The mean nearest-neighbour distance of Hf2Ti2AlN3 (P-3m1) is to be brought to 2.19 Å, within 0.01 Å, by choosing the pressure. The calculations use Quantum ESPRESSO 7.5 with PBEsol. Calculations can be done at 0, 4, 8 and 16 GPa and at no other setting.

The first run, at 0 GPa, gives 2.24 Å. It is known that pressure usually brings the atoms closer together. With the current value too high, the search continues at 4 GPa, which yields 2.23 Å.

A straight line through the two latest results crosses the target near 20.0 GPa. The closest available setting is 16 GPa, and it yields 2.19 Å. The result lies close enough to 2.19 Å, so the search stops after three runs.